Finding the biaxial strain in the (001) plane that gives K2S3 (Cmc2_1) a wanted density

Here we search for the biaxial strain in the (001) plane that gives K2S3 (Cmc2_1) a density of 2.146 g/cm³, within 0.007 g/cm³, using r2SCAN+D3(BJ)-ATM in the unnamed plane-wave code. Keep in mind that runs can be done at -3, -1.5, 0, +1.5 and +3 % and nowhere in between.

We start at 0 % and get 2.188 g/cm³.

So far the result is too high. We know that stretching a crystal usually lowers its density, so we move to +1.5 % and get 2.147 g/cm³.

2.147 g/cm³ at +1.5 % meets the target. In total we needed two runs.